We wanted to find the share of Sb replaced by Ge at which the lattice parameter b of AlGa2InSb4 (Pmm2) came to 4.43 Å, within 0.01 Å, and answered this with r2SCAN calculations in the unnamed plane-wave code. Calculations were limited to the settings 0, 6.25, 12.5 and 25 %.

The first run, at 6.25 %, gave 4.37 Å. The value was too low. Since one run could not tell us the direction, we tried 0 % next and obtained 4.42 Å. This was within the tolerance of the target, and the search ended after two runs.